The task is to find which of 11 crystals that contain lead has a formation energy of -0.456 eV/atom, within 0.100 eV/atom. The formation energy is calculated for one candidate at a time with PBE in Quantum ESPRESSO. Earlier calculations have already provided the volume per atom of these candidates. They are listed here.

```json
[
  {"candidate": "SrSn2PbO6", "structure": "Pmm2", "volume per atom (Å³)": 14.2},
  {"candidate": "KAgPbN2", "structure": "P-4m2", "volume per atom (Å³)": 23.3},
  {"candidate": "BaSn2PbO6", "structure": "Pmm2", "volume per atom (Å³)": 14.5},
  {"candidate": "ScTaPb2S6", "structure": "Pmma", "volume per atom (Å³)": 23.1},
  {"candidate": "Sr2TiPbO6", "structure": "Fm-3m", "volume per atom (Å³)": 13.8},
  {"candidate": "Hf2TiPb3O9", "structure": "P4/mmm", "volume per atom (Å³)": 13.8},
  {"candidate": "CaTi2PbSO5", "structure": "Amm2", "volume per atom (Å³)": 15.1},
  {"candidate": "HgPbS2", "structure": "P-4m2", "volume per atom (Å³)": 31.5},
  {"candidate": "GePb2Se3", "structure": "P3m1", "volume per atom (Å³)": 27.6},
  {"candidate": "SiGePbC", "structure": "R3m", "volume per atom (Å³)": 20.6},
  {"candidate": "Pb4Te2SeS", "structure": "C2/m", "volume per atom (Å³)": 31.7}
]
```

To choose the next candidate, the workflow relies on earlier results for crystals that contain lead: in these, a larger volume per atom mostly comes with a higher formation energy. We start with HgPbS2, which gives -0.225 eV/atom. The result is above the target. We move to a crystal with a smaller volume per atom, GePb2Se3 at 27.6 Å³, and obtain -0.430 eV/atom. This is the crystal the search was looking for.